### Choice of the pressure for a wanted lattice parameter c in TaW2Mo2C5 (P3m1)

For TaW2Mo2C5 (P3m1), a lattice parameter c of 14.183 Å is wanted, within 0.003 Å. The pressure that gives it is found from r2SCAN calculations in the unnamed plane-wave code. Only the settings 0, 1.5, 3, 4.5 and 6 GPa are available for runs.

The search is started at 0 GPa. The result is 14.198 Å. The present value is too high. The side to search is set by a known relation: pressure usually shortens the lattice parameters. Accordingly 3 GPa is used. It yields 14.167 Å. A straight line through the last two results points to about 1.5 GPa. The closest available setting, 1.5 GPa, gives 14.182 Å. This is within the tolerance, and the search ends.